This search goes through 12 crystals that contain magnesium to find one with a shear modulus of 48.7 GPa, within 0.7 GPa. The shear modulus is calculated for one candidate at a time, using SevenNet-0 in SevenNet.

Here is the mean nearest-neighbour distance of each candidate, taken from earlier calculations.

```json
[
  {"candidate": "MgGeAsP", "structure": "I2_12_12_1", "mean nearest-neighbour distance (Å)": 2.4435},
  {"candidate": "MgZn2CdO4", "structure": "Cm", "mean nearest-neighbour distance (Å)": 2.0247},
  {"candidate": "MgHgO2", "structure": "R-3m", "mean nearest-neighbour distance (Å)": 2.0460},
  {"candidate": "MgCdSeS", "structure": "P3m1", "mean nearest-neighbour distance (Å)": 2.5587},
  {"candidate": "MgZn3Se4", "structure": "R3m", "mean nearest-neighbour distance (Å)": 2.4961},
  {"candidate": "LiMgAlF6", "structure": "P-31c", "mean nearest-neighbour distance (Å)": 1.8756},
  {"candidate": "MgCd3SiSnO8", "structure": "R3m", "mean nearest-neighbour distance (Å)": 1.9405},
  {"candidate": "MgAg", "structure": "R-3m", "mean nearest-neighbour distance (Å)": 2.8921},
  {"candidate": "MgCd2Cu3P4", "structure": "P-42m", "mean nearest-neighbour distance (Å)": 2.4459},
  {"candidate": "MgPtO2", "structure": "R-3m", "mean nearest-neighbour distance (Å)": 1.9716},
  {"candidate": "MgZnGaAgS4", "structure": "I-4", "mean nearest-neighbour distance (Å)": 2.3705},
  {"candidate": "MgCo7O8", "structure": "P3m1", "mean nearest-neighbour distance (Å)": 1.9850}
]
```

Among crystals that contain magnesium, a larger mean nearest-neighbour distance has mostly gone together with a lower shear modulus in earlier results, which helps guide the choice here.

1. We start with MgCd3SiSnO8, which gives 34.0 GPa.
2. Since that falls short, we go for a smaller mean nearest-neighbour distance. LiMgAlF6, with a mean nearest-neighbour distance of 1.8756 Å, gives 48.8 GPa.

This crystal meets the target of 48.7 GPa within the tolerance, and the search ends.